Search over thickness of a film with (0001) faces for a target surface energy of Nb3Te4 (P6_3/m)

Runs with PET-OMAD-S in UPET 0.3.1 were carried out on Nb3Te4 (P6_3/m) to find the thickness of a film with (0001) faces that gives a surface energy of 0.891 J/m², within 0.003 J/m². The choice of setting is confined to 3.7, 5.5, 7.3 and 9.1 Å, as runs cannot be performed anywhere else.

A first run was made at 5.5 Å, giving 0.839 J/m². The result is too low. Since one run does not show which way to go, a second run was made at 7.3 Å, giving 0.882 J/m². Since the last step moved in the right direction but fell short, a run further on, at 9.1 Å, was made and gave 0.890 J/m². This agrees with the target of 0.891 J/m² within the tolerance. The search is therefore completed, after three runs.